Finding the biaxial strain in the (0001) plane that gives Hf2CN4 (P-3m1) a chosen band gap

For Hf2CN4 (P-3m1), the question is at which biaxial strain in the (0001) plane the band gap reaches 2.777 eV, within 0.004 eV. Calculations with r2SCAN in the unnamed code answer it one run at a time. The calculations can only be carried out at a fixed set of settings, namely 0, +1, +2 and +3 %.

We begin at +3 %, which gives 2.720 eV.

The first run already used a setting at one end of the available range, and its result came out too low. That leaves only settings on one side to try, so the next run uses +1 %. It gives 2.778 eV. This result is within the tolerance, which brings the search to an end.